# Finding a target work function among films with (111) faces that contain rhodium

Which of these 9 films with (111) faces that contain rhodium has a work function of 5.314 eV, to within 0.030 eV? We find out by calculating candidates one after another with PBEsol in Quantum ESPRESSO.

We already have the mean nearest-neighbour distance of every candidate from earlier calculations. The table sums it up.

```
candidate    crystal structure                     film  mean nearest-neighbour distance (Å)
Rh2Ru3(111)                  –  11 Å, Rh at the surface                               2.6319
Pt2Rh3(111)                  –  11 Å, Pt at the surface                               2.6524
Rh2Ir3(111)                  –  11 Å, Rh at the surface                               2.6679
Rh3Ir2(111)                  –  11 Å, Ir at the surface                               2.6569
Rh(111)                    fcc                   19.7 Å                               2.6578
Co2Rh3(111)                  –  11 Å, Co at the surface                               2.5400
Ni2Rh3(111)                  –  11 Å, Ni at the surface                               2.5520
Cu2Rh3(111)                  –  11 Å, Cu at the surface                               2.5999
Au2Rh3(111)                  –  11 Å, Au at the surface                               2.6520
```

Earlier results for films with (111) faces that contain rhodium show that a larger mean nearest-neighbour distance mostly goes with a larger work function. We use that to guide the choice.

We start with Co2Rh3(111). Its work function is 4.862 eV. Below target, so on to Cu2Rh3(111), where the mean nearest-neighbour distance is larger (2.5999 Å). It gives 4.853 eV. That went the wrong way. Cu2Rh3(111) does not follow the rule of thumb, which tells us mean nearest-neighbour distance is not all that counts. On with the search. Since the value is too low, we try Rh(111), which has a larger mean nearest-neighbour distance of 2.6578 Å. Result: 5.298 eV. This crystal fits the requirement, which wraps up the search after three runs.